Search over strain along [110] under uniaxial stress for BP (zinc blende). Target minimum direct gap: 3.286 eV ± 0.020 eV. Method PBE+D3(BJ), program SIESTA 5.4.2. The grid of settings is fixed at -3, -2, -1 and 0 %, so every run has to use one of these.

The first calculation, at 0 %, returns 3.440 eV. Too high on the first run, which already used an extreme setting. The search can only continue on the opposite side. −1 % gives 3.284 eV.

Close enough to the target of 3.286 eV. Search finished. An interpolation puts exactly 3.286 eV at roughly −0.99 %.